The question here is at which thickness of a film with (11-20) faces the work function of ZrMoN2 (P-6m2) reaches 3.547 eV, within 0.010 eV. We answer it with PBEsol calculations in VASP. The list of possible settings is short: 4.5, 6, 7.4 and 8.9 Å. Nothing outside that list can be run.

First we try 6 Å. The result is 3.685 eV. That is too high, and from one run we can't tell which way to go. So we try 7.4 Å as well, which gives 3.765 eV. We moved away from the target there. So the next run is on the other side, at 4.5 Å, and gives 3.553 eV. This result is close enough to the target of 3.547 eV, which ends the search.